Setting the mean nearest-neighbour distance of CdS (zinc blende) by share of Cd replaced by Zn

This search determines the share of Cd replaced by Zn that brings the mean nearest-neighbour distance of CdS (zinc blende) to 2.408 Å (tolerance 0.010 Å). Each run is a PBEsol calculation in the unnamed plane-wave code. Runs are available only at 0, 25, 50, 75 and 100 %.

We begin at 100 % and obtain 2.320 Å. The starting run, at the edge of the range, returned a value below the target. This leaves settings on a single side. The run with 50 % follows and yields 2.381 Å. A straight line through the last two runs reaches the target at about 28 %. The nearest available setting, 25 %, gives 2.406 Å. With 2.406 Å at 25 %, the target of 2.408 Å is reached after three runs.